Selection from crystals that contain calcium on the basis of formation energy

We require a crystal, from 13 crystals that contain calcium, whose formation energy is -2.1930 eV/atom (tolerance 0.1000 eV/atom). Each candidate is calculated in turn with VASP at the PBEsol level.

Values of volume per atom from earlier calculations are available for all candidates and are given here.

| candidate | structure | volume per atom (Å³) |
|---|---|---|
| Sr3Ca3Hg4 | Amm2 | 32.252 |
| CaN2 | I4/mmm | 12.418 |
| CaMg | CsCl type | 30.263 |
| CaSiN2 | I-42d | 11.919 |
| SrCaHfTaO6 | I-4 | 12.836 |
| BaCaTi2O6 | Pm | 12.163 |
| Ca3In2Sb4 | Pnnm | 29.927 |
| SrCaTa2O6 | Amm2 | 12.091 |
| Ca4Bi2O | I4/mmm | 25.804 |
| CaZrCo2O6 | R32 | 9.611 |
| Ca3Hf3Si2C2 | P-4m2 | 18.907 |
| CaLaScO4 | I4mm | 14.392 |
| BaCaWMoO8 | I-4 | 14.630 |

Earlier results for crystals that contain calcium show that those with a larger volume per atom mostly have a higher formation energy. This guides the choice of candidates.

The first calculation, for Ca3Hf3Si2C2, yields -0.2228 eV/atom. The value exceeds the target. We therefore moved to CaZrCo2O6, whose volume per atom is smaller at 9.611 Å³, and obtained -2.1364 eV/atom. This is the crystal sought, and the search ends after two runs.